Using PBE in VASP, we look for the thickness of a film with (110) faces at which ZnO (zinc blende) reaches a band gap of 1.142 eV, allowing 0.020 eV either way. The available settings are 4.9, 6.5, 8.2 and 9.8 Å, and no others can be run.

Our first run is at 8.2 Å, with a result of 1.227 eV.

The value is too high, but one run does not show the direction. We try 4.9 Å next and get 1.494 eV.

Since that went the wrong way, the next run is at 9.8 Å, on the opposite side. It gives 1.142 eV.

With 1.142 eV at 9.8 Å, we are within range of 1.142 eV. The search needed three runs.